At which biaxial strain in the (001) plane does the density of V2FeAuO7 (C2) reach 5.186 g/cm³, within 0.006 g/cm³? Calculations with PET-OMat-S in UPET answer this. The calculations are limited to 0, +0.5, +1 and +1.5 %.

The run at 0 % comes first and gives 5.198 g/cm³.

So far the result is too high, and stretching a crystal usually lowers its density. The search therefore moves to +1 %, with 5.139 g/cm³.

The results at 0 % and +1 % enclose the target. At +0.5 %, between them, we get 5.169 g/cm³.

No available setting reaches 5.186 g/cm³ within tolerance. It lies between the results for the neighbours 0 % and +0.5 %, of which 0 % is closer, with 5.198 g/cm³. A straight line between them gives about +0.21 %.